**Which share of Zr replaced by Hf gives Zr2Ga (I4/mcm) the formation energy we want?**

For Zr2Ga (I4/mcm), which share of Zr replaced by Hf gives a formation energy of -0.472 eV/atom, within 0.004 eV/atom? I find out by running r2SCAN calculations in GPAW 26.7.0. Runs are available at 0, 25, 50, 75 and 100 % and at no other setting.

I start at 25 % and get -0.513 eV/atom. This is too low, and one run does not tell me which way to go. So I make a second run at 0 %, which gives -0.534 eV/atom.

According to a linear estimate from the last two runs, about 74 % should hit the target. The nearest available choice is 75 %. It yields -0.473 eV/atom. That is close enough to -0.472 eV/atom, and the search ends.